Search for a target density of states near the Fermi level among crystals that contain niobium

Among 14 crystals that contain niobium, a crystal with a density of states near the Fermi level of 0.162 states/eV per atom, within 0.040 states/eV per atom, is sought. Candidates are calculated one after another with MS2, using GPAW 26.7.0. The geometries were not optimized with the present method. They had been relaxed with r2SCAN in advance.

The table below gives the known mean atomic mass of every candidate.

| candidate | mean atomic mass (u) |
|---|---|
| NbP (rock salt) | 61.9 |
| ScNbC2 (R-3m) | 40.5 |
| TaNbVC2 (R3m) | 69.8 |
| NbN (rock salt) | 53.5 |
| NbMoSiC (R3m) | 57.2 |
| NbRu (CsCl type) | 97.0 |
| NbCrAlC (P-6m2) | 46.0 |
| Nb6GaPb (Pm-3) | 104.3 |
| Nb6GaSn (Pm-3) | 93.2 |
| Nb2Ru (I4/mmm) | 95.6 |
| NbMoSi2Ge2 (F222) | 65.0 |
| NbGe2 (P6_222) | 79.4 |
| NbCd (Pmma) | 102.7 |
| NbW2CN2 (Pm) | 83.4 |

For crystals that contain niobium, the density of states near the Fermi level is mostly higher where the mean atomic mass is higher, according to earlier results. This relation informs the selection. The search starts with NbN, for which the calculation gives 0.475 states/eV per atom. To bring the result down, a candidate with a lower mean atomic mass is needed. The next calculation is for ScNbC2, with a mean atomic mass of 40.5 u, and gives 0.144 states/eV per atom. The result matches the target of 0.162 states/eV per atom within the tolerance, so this crystal is the one sought, found after two runs.